The question here is which thickness of a film with (010) faces brings the mean nearest-neighbour distance of OsP2 (Pnnm) to 2.251 Å within 0.001 Å, and we address it with r2SCAN in VASP. Only the settings 5.9, 8.8, 11.8 and 14.7 Å were available for the calculations, and any answer must be drawn from them.

The search opens with a run at 8.8 Å, which gives 2.245 Å. Since the value is too low and one point gives no direction, we try 11.8 Å next, which yields 2.251 Å. That is close enough to the target of 2.251 Å, and the search is complete after two runs.